Which pressure gives HgPbSe2 (P-6m2) a lattice parameter a of 4.2753 Å, to within 0.0030 Å? This is determined by calculations with PBE+D3(BJ) in VASP. The choice of setting is restricted to 0, 0.5, 1 and 2 GPa.

The search begins at 0 GPa, which gives 4.3352 Å. The result so far is too high, and pressure usually shortens the lattice parameters. This points to 1 GPa. Result: 4.3055 Å. A straight line through the last two runs reaches the target at about 2.02 GPa. The nearest available setting is 2 GPa, which gives 4.2765 Å. This is within the tolerance, and the search ends after three runs.